# Selecting from crystals that contain tellurium by volume per atom

Which of 11 crystals that contain tellurium has a volume per atom within 0.70 Å³ of 24.26 Å³? Candidates are calculated one by one with SevenNet-l3i5 in SevenNet.

Known values of mean atomic mass for all candidates are listed here.

```
candidate,structure,mean atomic mass (u)
MoTe2O9,Cmmm,41.3
ZnTe,NiAs type,96.5
GaIn2Te2Se,P3m1,105.6
ZnCdHg4Te3Se3,Cm,133.3
RbNdTe2,R-3m,121.2
MnCdTe2,P312,105.6
SrPb2TeO6,Fm-3m,72.6
InAgTeS,R3m,95.6
Zn5PbTe6,P3m1,108.3
NiMo6Te8,R-3,110.3
Zn6TeSe2S3,P4/mmm,64.5
```

For crystals that contain tellurium, earlier results link a higher mean atomic mass with a larger volume per atom in most cases. Candidates are picked on that basis.

For the first candidate, RbNdTe2, the volume per atom comes out as 40.35 Å³.

To bring the value down, Zn6TeSe2S3 is calculated next, with a lower mean atomic mass of 64.5 u. It yields 19.01 Å³.

Joining the two most recent results by a straight line indicates a mean atomic mass of about 78.4 u. Among those left, SrPb2TeO6 (72.6 u) lies nearest and gives 15.88 Å³.

The result for SrPb2TeO6 moved away from the target, against the rule of thumb, so mean atomic mass alone does not decide the outcome. The search continues. To bring the value up, GaIn2Te2Se is calculated next, with a higher mean atomic mass of 105.6 u. It yields 27.99 Å³.

On a linear estimate, the target corresponds to a mean atomic mass of about 95.4 u. Among the candidates not yet tried, InAgTeS is closest with 95.6 u. Its result is 23.98 Å³.

This crystal is the one that was looked for, and the search ends here.